Our aim is to tune the biaxial strain in its plane until the minimum direct gap of GaSe (single layer) equals 2.061 eV within 0.040 eV, with every step computed using r2SCAN in VASP 6.6.1. In answering it, we can draw only on calculations at 0, +1, +2 and +4 %, the settings at which runs are possible.

We begin at 0 %, where the calculation yields 2.551 eV.

An extreme setting was used for the first run, and the value it produced is too high. This leaves settings on one side only, and the natural next step is +1 %. That run gives 2.308 eV.

A straight line through the last two runs reaches the target at about +2.0 %. The nearest available setting is +2 %, and there the result is 2.080 eV.

That is within the tolerance around the target of 2.061 eV, which brings the search to an end.

The runs described above are gathered in the table that follows, arranged in the order in which they were performed.

| strain (%) | minimum direct gap (eV) |
|---|---|
| 0 | 2.551 |
| 1 | 2.308 |
| 2 | 2.080 |